The Young's modulus of ZnSiP2 (I-42d) depends on the share of P replaced by As. We seek the setting that gives 132.8 GPa, within 1.0 GPa, using calculations with PET-OMAD-S in UPET. Calculations are available only at the following settings: 0, 25, 50, 75 and 100 %.

We begin at 25 %, which yields 125.3 GPa.

This value is too low. One run alone cannot show which way to go, so we next calculate at 50 %, with the result 117.9 GPa.

Since the last step went the wrong way, we reverse direction and try 0 %. This gives 132.5 GPa.

With 132.5 GPa at 0 %, the target is met. The search required three runs.